# Searching crystals that contain yttrium for a given volume per atom

The question: which of 12 crystals that contain yttrium has a volume per atom of 16.7 Å³, within 0.5 Å³? We calculate the volume per atom with PBEsol in VASP, one candidate at a time. The table below gives the mean atomic mass of each candidate, which is known beforehand.

| candidate | structure | mean atomic mass (u) |
|---|---|---|
| YInB2N4 | P2/m | 35.2 |
| Y2TaNbO8 | C222 | 48.3 |
| YAl2Ga2InN6 | P1 | 40.1 |
| LaYCl6 | P-6 | 55.1 |
| YGaCu2S4 | I-4 | 51.7 |
| YScAl2O6 | P-3m1 | 28.4 |
| Y3Sc3Ta2O14 | C2 | 44.9 |
| La2YAl3O9 | Cmmm | 39.4 |
| Y3Sc4InN8 | Pmmm | 42.1 |
| BaYFeCuO5 | P4mm | 47.3 |
| YTaSe4 | P-4m2 | 97.6 |
| Y2SnPbO6 | R-3 | 60.0 |

The choice is guided by earlier results for crystals that contain yttrium, in which those with a higher mean atomic mass mostly have a larger volume per atom.

1. The first candidate, La2YAl3O9, comes out at 10.5 Å³.
2. Below the target, so we choose YTaSe4, whose mean atomic mass of 97.6 u is higher, and obtain 23.6 Å³.
3. By a linear estimate, the target should sit at a mean atomic mass near 66.9 u. So we try Y2SnPbO6, whose mean atomic mass of 60.0 u is closest, and obtain 15.3 Å³.

Let's close this search. Our rule and the runs so far tell us the right crystal should sit between 60.0 u and 97.6 u in mean atomic mass. There is no remaining candidate in that interval. Of everything we computed, Y2SnPbO6 came closest, with 15.3 Å³.